Which of 11 crystals of space group I-42m has a band gap of 3.44 eV, within 0.10 eV? We calculate the band gap with LDA in GPAW, one candidate at a time. Each candidate already has a calculated volume per atom. The values are these:

| candidate | volume per atom (Å³) |
|---|---|
| Al4GeSb2Se | 25.74 |
| Cu2HgSnSe4 | 23.42 |
| AlIn3Sb4 | 31.92 |
| In4SbP3 | 26.57 |
| Hf3TiO8 | 10.45 |
| Zr3TiO8 | 10.52 |
| GaCu2BS4 | 15.60 |
| NiSi3P4 | 16.97 |
| AlGaIn2Sb4 | 30.50 |
| KScNb2O6 | 11.53 |
| Al4As3P | 21.78 |

Earlier results on crystals of space group I-42m guide the selection. Where the volume per atom is larger, the band gap is mostly smaller.

We start with NiSi3P4. Its band gap comes out as 0.26 eV. The result falls short of the target. We move to a smaller volume per atom and pick Zr3TiO8 (10.52 Å³), which gives 3.43 eV. This crystal is the one the search looks for, and the search ends after two runs.